At which pressure does the lattice parameter b of KHf2BiO6 (Pmm2) reach 8.04 Å, within 0.01 Å? Calculations with PET-OMAD-S+D3(BJ) in UPET 0.3.1 answer this. We can compute the crystal only at 0, 2.5, 5, 7.5 and 10 GPa.

Starting at 2.5 GPa, we get 8.16 Å. The value so far is too high. Since pressure usually shortens the lattice parameters, the next run moves to 5 GPa, which gives 8.12 Å. A linear estimate from the last two results points to about 10.0 GPa. We run the closest setting, 10 GPa, and get 8.04 Å. This result lies close enough to the target of 8.04 Å, and the search ends after three runs.

The table below lists every run described above, in the order we carried them out.

```
pressure (GPa)	b (Å)
2.5	8.16
5	8.12
10	8.04
```